Target: a volume per atom of 8.768 Å³, within 0.200 Å³, among 9 crystals that contain chromium. Calculations are PET-OMat-S in UPET, one candidate per run. For each candidate I already have the mean atomic mass:

| candidate | structure | mean atomic mass (u) |
|---|---|---|
| CrGaO3 | R32 | 33.9 |
| Ti4CrFe2Ni | R3m | 51.7 |
| V2CrRh5 | Amm2 | 83.6 |
| CaNbCrPbO6 | F-43m | 48.8 |
| ZrCrN2 | P-3m1 | 42.8 |
| VCr2N3 | P-3m1 | 32.8 |
| Nb3CrN4 | R-3m | 48.3 |
| VCrN2 | Pmm2 | 32.7 |
| TaCr5N6 | Cm | 43.7 |

I go by a trend among crystals that contain chromium: a higher mean atomic mass usually comes with a larger volume per atom.

For Ti4CrFe2Ni, the first candidate, the result is 13.201 Å³.

That is too high, so next is a crystal with a lower mean atomic mass: VCrN2, at 32.7 u. It gives 8.286 Å³.

The linear estimate from the last two results is a mean atomic mass of about 34.6 u. The closest remaining candidate is CrGaO3, at 33.9 u, which gives 10.201 Å³.

The result is above the target, so I picked VCr2N3, with a lower mean atomic mass of 32.8 u. Result: 8.753 Å³.

This is within tolerance, so the search ends here after four runs.